Which of the crystals that contain germanium has the volume per atom we want?

Among 11 crystals that contain germanium, the aim is one with a volume per atom of 32.336 Å³, give or take 0.500 Å³. The volume per atom is calculated with PET-MAD-S 1.6 in UPET 0.3.1 for one candidate after another.

Each candidate comes with a known mean atomic mass, shown in the following table.

```
candidate          mean atomic mass (u)
Si3GeC2 (Imm2)                     30.2
Si6GeSnC8 (Cm)                     28.5
Si3GeSn2 (I-4m2)                   65.7
Si3GeC2 (P3m1)                     30.2
NiGe (Pnma)                        65.7
Si4Ge3Sn2Pb (Pm)                   77.5
TiPtGe2 (Pmn2_1)                   97.1
Zr8Si7Ge (C2/m)                    62.4
GeSn3Te4 (R3m)                    117.4
LiPd2Ge (Heusler)                  73.1
SiGe2Sn (R3m)                      73.0
```

Guided by earlier results for crystals that contain germanium, the search relies on the finding that those with a higher mean atomic mass mostly show a larger volume per atom.

To begin, LiPd2Ge is calculated. Its volume per atom is 13.688 Å³. To bring the value up, a crystal with a higher mean atomic mass is chosen: TiPtGe2, at 97.1 u. It gives 16.716 Å³. Since the value is below the target, GeSn3Te4 follows, its mean atomic mass of 117.4 u being higher. It returns 32.110 Å³. That matches the target of 32.336 Å³, so this crystal is the one sought.